### Searching crystals of space group C2/m for a target effective hole mass

Which of 11 crystals of space group C2/m has an effective hole mass of 0.70 mₑ, within 0.04 mₑ? Candidates are calculated one at a time with r2SCAN+D3(BJ) in VASP 6.6.1. Previous calculations give these band gaps for the candidates.

| candidate | band gap (eV) |
|---|---|
| Sb2S2O | 1.442 |
| Pt3SnS8 | 1.191 |
| Ga2SeS | 1.677 |
| Bi2Sb2Te5Se | 0.300 |
| ZrMo2O8 | 3.319 |
| Hf2TiS6 | 0.723 |
| MoSeS | 0.981 |
| W2TeSe3 | 0.975 |
| Bi2Sb4Te3Se6 | 0.595 |
| WMoSe4 | 1.030 |
| MoTeSe | 0.909 |

Within crystals of space group C2/m, earlier results mostly pair a larger band gap with a larger effective hole mass. The selection follows this. For MoTeSe, the first candidate, the calculated effective hole mass is 1.18 mₑ. Above target, so the next pick is Bi2Sb2Te5Se, whose band gap, 0.300 eV, is smaller. Result: 0.14 mₑ. The two most recent results, joined by a straight line, point to a band gap of roughly 0.628 eV. Bi2Sb4Te3Se6, with 0.595 eV, is the nearest remaining candidate, and its calculation gave 0.31 mₑ. Below target, so the next pick is Hf2TiS6, whose band gap, 0.723 eV, is larger. Result: 0.69 mₑ. That matches the target within tolerance, and the search ends with this crystal.